**The volume per atom of Pb2TeS (R-3m) as a function of biaxial strain in the (0001) plane, with a search for a target value**

The question is which biaxial strain in the (0001) plane brings the volume per atom of Pb2TeS (R-3m) to 31.090 Å³ within 0.090 Å³. I calculate this with PBE in Quantum ESPRESSO. The available settings are -1.5, 0, +1.5 and +3 %, and I have no runs between them.

The first run, at 0 %, gives 30.927 Å³. Because stretching a crystal usually gives it more volume and the current value is too low, the next setting to try is +3 %. It gives 31.803 Å³. I next take +1.5 %, between 0 % and +3 %, since the target lies between their results. This gives 31.374 Å³. Between 0 % and +1.5 % there is no further setting to try, and the target of 31.090 Å³ lies between their results. Neither result is within the tolerance, so I report the closer one, 0 %, with 30.927 Å³. Linear interpolation suggests the target would be reached at about +0.5 %.